Calculations with PBEsol in GPAW are used to find the strain along [100] under uniaxial stress at which Hf2Au (I4/mmm) has a density of 15.474 g/cm³. A deviation of up to 0.006 g/cm³ is accepted. Runs can only be done at -2.25, -1.5, -0.75 and 0 %.

At 0 %, the first value is 15.399 g/cm³. The current result is too low, and stretching a crystal usually lowers its density. The search therefore continues with -0.75 %, which gives 15.436 g/cm³. A straight line through the last two points crosses the target at about -1.52 %. Of the available settings, -1.5 % is nearest. It gives 15.475 g/cm³. That meets the target within the tolerance, so the search finishes with three runs.